# Finding the thickness of a film with (11-20) faces that gives Ti2BrN (P-6m2) the wanted surface energy

Using PBE in Quantum ESPRESSO 7.5, we look for the thickness of a film with (11-20) faces at which the surface energy of Ti2BrN (P-6m2) equals 0.35 J/m² to within 0.01 J/m². Keep in mind that calculations are available only at 4.6, 6.2, 7.7 and 9.3 Å, so the answer has to be one of these settings.

The first run, at 6.2 Å, gives 0.48 J/m². Too high. To learn which direction helps, we make a second run at 9.3 Å and obtain 0.35 J/m². This meets the target of 0.35 J/m² within the tolerance, so no further runs are needed.